**Locating the biaxial strain in the (001) plane at which CsO2 (I4/mmm) attains a given mean nearest-neighbour distance**

To establish the biaxial strain in the (001) plane that gives CsO2 (I4/mmm) a mean nearest-neighbour distance of 1.871 Å (tolerance 0.001 Å), a series of AM05 calculations was performed with VASP 6.6.1. Runs are available at -2, -1, 0, +1 and +2 % and at no other settings.

We began at 0 %, which yielded 1.876 Å. As this exceeds the target and the direction of change was not yet known, we performed a further calculation at −2 %, which yielded 1.881 Å.

A linear estimate based on the last two runs places the target near +2.0 %. We therefore calculated at +2 %, the closest available setting, and obtained 1.871 Å. The result is within the tolerance, and no further runs were needed. In total the search took three runs.